Picking one of the crystals of space group P6/mmm by its density of states near the Fermi level

This search covers 13 crystals of space group P6/mmm. The target is a density of states near the Fermi level of 0.55 states/eV per atom, within 0.01 states/eV per atom. We run HSE06 in the unnamed plane-wave code for one candidate at a time. Here is the volume per atom for each candidate, taken from earlier calculations.

```
candidate,volume per atom (Å³)
FeSn,19.3
Ti,16.9
Nb4Al3,16.6
SrGa2Au3,20.8
SrGa2Pt3,18.4
FeSb,19.8
TiCu2,13.2
NiGe,13.8
Al3Mo4,14.7
Cu2Mo,12.9
InFe,19.5
SrGa2Ag3,21.4
BaGa2,29.3
```

This rule holds for crystals of space group P6/mmm in earlier results: if the volume per atom is larger, the density of states near the Fermi level is mostly lower. It guides the search.

The search begins with SrGa2Au3, which gives 0.38 states/eV per atom. The value is below the target. So the next crystal should have a smaller volume per atom. NiGe has 13.8 Å³, and it gives 0.45 states/eV per atom. The result is too low, so we go to a smaller volume per atom. The next candidate is Cu2Mo (volume per atom 12.9 Å³). We get 0.68 states/eV per atom. This is too high. So we pick a crystal with a larger volume per atom: TiCu2, with 13.2 Å³. It gives 0.55 states/eV per atom. This is the crystal we were looking for.